We look for the biaxial strain in the (10-10) plane that brings the in-plane stress of CdZnS2 (P3m1) to 1.62 GPa within 0.20 GPa, calculating with PBE in VASP. The possible settings for a run are limited to -2.4, -1.2, +1.2 and +2.4 %, so the answer has to be found among these values.

At -2.4 %, the starting point, the calculation gives -2.44 GPa. Because more stretching needs more tensile stress, a result that is too low tells us which side to search next. The protocol takes +1.2 % and obtains 1.18 GPa. The value moved toward the target but did not reach it. Going further, to +2.4 %, gives 2.34 GPa. No available setting meets the target. The neighbouring settings +1.2 % and +2.4 % give results on either side of 1.62 GPa, yet both fall outside the tolerance. Of the two, +1.2 % comes closest at 1.18 GPa, and linear interpolation places the target at about +1.7 %.

Each run mentioned above appears once in the table below, in the order of execution.

```
strain (%)  in-plane stress (GPa)
-2.4                        -2.44
1.2                          1.18
2.4                          2.34
```